Which of 9 crystals that contain antimony has a minimum direct gap of 0.5 eV, within 0.1 eV? We calculated the minimum direct gap with r2SCAN in VASP, one candidate at a time. Prior to these calculations, the geometries were relaxed with PBEsol. The mean atomic mass of each candidate is already known and is listed below.

| candidate | structure | mean atomic mass (u) |
|---|---|---|
| AlGa2InSb2As2 | Pm | 84 |
| BaCdSbF | P4/nmm | 98 |
| Ga2InSbP2 | I-4m2 | 73 |
| Mg4Sb2O | I4/mmm | 51 |
| BaSrSb4O12 | P2/m | 50 |
| Al3Ga2SbAs4 | I-4m2 | 64 |
| LaSb3O9 | C222_1 | 50 |
| Al4SbAs2P | Pmm2 | 51 |
| OsSbSe | P2_1/c | 130 |

Earlier results for crystals that contain antimony show that those with a higher mean atomic mass mostly have a smaller minimum direct gap. This trend was used to guide the choice among the candidates.

We began with Mg4Sb2O, for which the minimum direct gap is 1.3 eV. To lower the result, we selected a crystal with a higher mean atomic mass: Ga2InSbP2, at 73 u. Its calculation yields 0.5 eV. The result lies within the tolerance, and this crystal is therefore the one sought.